We search 14 bismuth-doped crystals for a maximum gap near the Fermi level of 2.365 eV. The tolerance is 0.100 eV. Candidates are calculated one at a time with r2SCAN in the unnamed code.

Previous calculations already give one property for each candidate. That property is the distance to the site's neighbours. The table shows it.

| candidate | crystal structure | defect | mean distance to neighbours (Å) |
|---|---|---|---|
| SiO2 | P3_221 | Bi-doped, cell of 27 atoms | 2.090 |
| SiGe | zinc blende | Bi-doped, cell of 32 atoms | 2.656 |
| Cd2SiGeO6 | R3 | Bi-doped, cell of 40 atoms | 2.193 |
| BeCd3S4 | P-43m | Bi-doped, cell of 32 atoms | 2.494 |
| Sb2Te3 | – | Bi-doped, sheet, cell of 35 atoms | 3.002 |
| CuBC4N4 | P-43m | Bi-doped, cell of 40 atoms | 2.447 |
| Si | Cmcm | Bi-doped, cell of 60 atoms | 2.661 |
| AgCSN | C2/c | Bi-doped, cell of 32 atoms | 2.241 |
| Si3GeO8 | P2/m | Bi-doped, cell of 48 atoms | 2.108 |
| Ga4GeSb2Se | I-42m | Bi-doped, cell of 40 atoms | 2.685 |
| Cs2TeCl6 | Fm-3m | Bi-doped, cell of 36 atoms | 2.640 |
| PbTiO3 | P2_1/m | Bi-doped, cell of 30 atoms | 2.435 |
| Pb4TeSe3 | Cmmm | Bi-doped, cell of 32 atoms | 3.170 |
| GeSb2Te4 | – | Bi-doped, sheet, cell of 28 atoms | 3.133 |

Earlier results on bismuth-doped crystals help here. Where the distance to the site's neighbours is larger, the maximum gap near the Fermi level is mostly smaller. The next candidate is chosen on this basis.

1. Starting with Bi-doped SiGe, we obtain 0.437 eV.
2. The last result is too low. So the next candidate has a smaller distance to the site's neighbours: Bi-doped SiO2, at 2.090 Å. It gives 4.381 eV.
3. Drawing a straight line through the last two results gives about 2.379 Å for the distance to the site's neighbours. Of those left, Bi-doped PbTiO3 (2.435 Å) is nearest: 2.316 eV.

The target was 2.365 eV. This crystal meets it, so the search stops here.